**Finding the strain along [100] under uniaxial stress that gives Ta2W2CN (P2/m) a chosen transverse strain**

Runs with MACE-MPA-0 in MACE are used to find the strain along [100] under uniaxial stress that brings the transverse strain of Ta2W2CN (P2/m) to 0.276 %, within 0.060 %. The choice is limited to -1.5, -0.75, +0.75 and +1.5 %, since runs are possible only there.

Starting at +0.75 %, the value is -0.292 %. The value so far is too low. Since a crystal that is stretched in one direction usually shrinks across it, the next setting is -0.75 %, which gives 0.309 %. That lies close enough to the target of 0.276 %, and the search stops here. Interpolating between the runs gives about -0.668 % for exactly 0.276 %.